At what share of P replaced by N does the bulk modulus of Ga5AsP4 (Cm) come to 103.7 GPa (within 3.0 GPa)? To find out, we ran PET-MAD-S 1.6 calculations in UPET. Only a fixed set of settings is available for runs, namely 25, 50, 75 and 100 %.

At 25 %, the first calculation gives 87.4 GPa.
The first run already used the setting at one end of the range, and the result came out too low. That leaves only the settings on one side, so the next run uses 75 %, which gives 121.9 GPa.
A straight line through the last two runs reaches the target at about 49 %. The nearest available setting is 50 %, which gives 102.9 GPa.
This falls inside the tolerance, so the search is finished.